## Searching crystals that contain silicon for a given mean nearest-neighbour distance

I wanted to find, among 8 crystals that contain silicon, one with a mean nearest-neighbour distance of 2.4743 Å give or take 0.0200 Å. Each candidate was calculated in turn with PBE in VASP.

Here are the candidates with their known mean atomic mass:

```
candidate	mean atomic mass (u)
Ti2SiGe (C2/m)	49.11
Si5Sn2C (Cm)	48.73
V4W4Si3Sn (P-43m)	95.17
Hf3Ta5Si8 (Pm)	104.06
LiFe3Co3Si3Ge (R3m)	46.20
NbWSi2Ge2 (Amm2)	79.70
Ni2Pd2Si3Sn (Pm)	66.65
Si3GeC2 (I-4m2)	30.15
```

For crystals that contain silicon, earlier results show that those with a higher mean atomic mass mostly have a larger mean nearest-neighbour distance, so I used that to guide the choice. The first run, on Si5Sn2C, gives 2.2038 Å. To bring the value up, NbWSi2Ge2 is chosen for its higher mean atomic mass (79.70 u). Result: 2.6843 Å. Linearly, the last two results point to a mean atomic mass of about 66.16 u. The nearest remaining crystal is Ni2Pd2Si3Sn with 66.65 u. It comes out at 2.3736 Å. Going through my results again, the search rule says the crystal I want should have a mean atomic mass somewhere from 66.65 u to 79.70 u. I checked the candidates I haven't run yet, and none of them lands there. The closest value I have is 2.3736 Å, for Ni2Pd2Si3Sn, so I'll leave the search at that.